**Finding the strain along [1-100] under uniaxial stress that gives Al2GaAs3 (P3m1) the wanted mean nearest-neighbour distance**

Goal: the strain along [1-100] under uniaxial stress that brings the mean nearest-neighbour distance of Al2GaAs3 (P3m1) to 2.4381 Å, within 0.0005 Å. Each run is a calculation with LDA in CP2K. The setup allows runs at -1.6, -0.8, 0, +0.8 and +1.6 %, with no settings in between or beyond these.

First run: at 0 %, the value is 2.4356 Å. The value so far is too low. Since stretching a crystal usually moves its atoms apart, the next run moves to +1.6 %, which gives 2.4384 Å. With this result inside the tolerance, the search is complete after two runs.